Goal: find the biaxial strain in the plane normal to [001] at which the pressure of Rh (fcc) is 8.5 GPa, give or take 0.3 GPa. The calculations are done with r2SCAN in the unnamed plane-wave code. Only a fixed set of settings is available for runs, namely -2.52, -2.33, +0.57, +0.69, +1.14, +1.29 and +2.53 %.

At +1.29 %, the first calculation gives -3.8 GPa. We know that stretching a crystal lowers the pressure in it. With the current value too low, that points toward +0.69 %, which comes out at -2.1 GPa. Drawing a straight line through the last two results puts the target near -3.05 %. We run the closest setting, -2.52 %, and get 9.0 GPa. A linear estimate based on the last two runs lands at about -2.38 %. The run at the nearest setting, -2.33 %, gives 8.3 GPa. That lands within the tolerance, so we are done after four runs.

The table below collects every run from this page, in the order they were made.

| strain (%) | pressure (GPa) |
|---|---|
| 1.29 | -3.8 |
| 0.69 | -2.1 |
| -2.52 | 9.0 |
| -2.33 | 8.3 |